A sequence of runs with r2SCAN in VASP is carried out to identify the strain along [010] under uniaxial stress at which the volume per atom of Si3Ge5Sn2 (Imm2) equals 23.738 Å³ within 0.030 Å³. The settings considered here are restricted to -1.5, 0, +1.5 and +3 %.

The search is begun at 0 %, where 23.949 Å³ is found. It is known that stretching a crystal usually gives it more volume. With the current value too high, the calculation was therefore repeated at -1.5 %, which yielded 23.729 Å³. The target is thus reached within the tolerance, and the search was completed after two runs. Exactly 23.738 Å³ is estimated, by interpolation between the runs, to lie at about -1.44 %.